## Matching a wanted band gap within crystals that contain nitrogen

The question here is which of 10 crystals that contain nitrogen has a band gap of 2.32 eV, within 0.20 eV. We calculate the band gap for one candidate at a time, using PBEsol+D3(BJ) in SIESTA. The crystal structures had been relaxed with PBEsol before these calculations. For every candidate we already know the mean atomic mass, as listed below.

| candidate | mean atomic mass (u) |
|---|---|
| Si2N2O (Cmc2_1) | 20.0 |
| AlB2N3 (I-4m2) | 15.1 |
| AlGaIn2N4 (Cm) | 47.8 |
| Ga2InN3 (P3m1) | 49.4 |
| AlN (wurtzite) | 20.5 |
| NaN3 (R-3m) | 16.3 |
| Ga6As5N (P3m1) | 67.2 |
| ZnGeN2 (R3m) | 41.5 |
| Mg2SiSnN4 (I-4) | 31.4 |
| InAlN2 (Cm) | 42.5 |

In crystals that contain nitrogen, as earlier results show, the band gap mostly decreases as the mean atomic mass becomes higher. This served as our guide in the search.

Our first candidate, AlB2N3, gives a band gap of 3.02 eV. Too high, so we move to a higher mean atomic mass. The candidate AlN has 20.5 u and gives 4.28 eV. AlN did not behave as the rule of thumb predicts, so the mean atomic mass is not all that counts. The search continues from here. To bring the value down, we take ZnGeN2, which has a higher mean atomic mass (41.5 u). This gives 0.00 eV. A straight-line estimate through the latest two results gives a mean atomic mass of about 30.1 u. Of the candidates not yet calculated, Mg2SiSnN4 lies nearest, at 31.4 u, and yields 2.24 eV. This is within the tolerance of the target value, so this crystal is the one we wanted and no further candidates need to be checked.